# Searching single layers for a chosen ionisation energy

Candidate by candidate, revPBE calculations in Quantum ESPRESSO test 8 single layers for an ionisation energy within 0.07 eV of 8.85 eV.

Each candidate's mean nearest-neighbour distance comes from earlier calculations and appears in the table below.

| candidate | mean nearest-neighbour distance (Å) |
|---|---|
| InI | 3.29 |
| HfNCl | 2.35 |
| ZrTe2O8 | 1.86 |
| InCl | 2.87 |
| MoS2 | 2.42 |
| MoSe2 | 2.55 |
| InBr | 3.05 |
| HfIN | 2.46 |

Earlier results for single layers show that those with a larger mean nearest-neighbour distance mostly have a lower ionisation energy. This trend guides the choice of candidates.

1. The search starts with MoSe2. Its ionisation energy is 5.24 eV.
2. The result falls short. The next candidate, ZrTe2O8, has a smaller mean nearest-neighbour distance of 1.86 Å and yields 8.87 eV.

That matches the target of 8.85 eV, and the search ends after two runs.